Which biaxial strain in the (001) plane gives TiBr4 (C2/c) a volume per atom of 30.2 Å³, within 0.1 Å³? Each run is a PBE+D3(BJ) calculation in VASP. Calculations can be done at -2.4, -1.2, 0, +1.2 and +2.4 % only.

The first run, at 0 %, gives 29.0 Å³. Current value: too low. It is known that stretching a crystal usually gives it more volume. This points to +2.4 % as the next setting, and it gives 30.2 Å³. This is within the tolerance, so the search ends.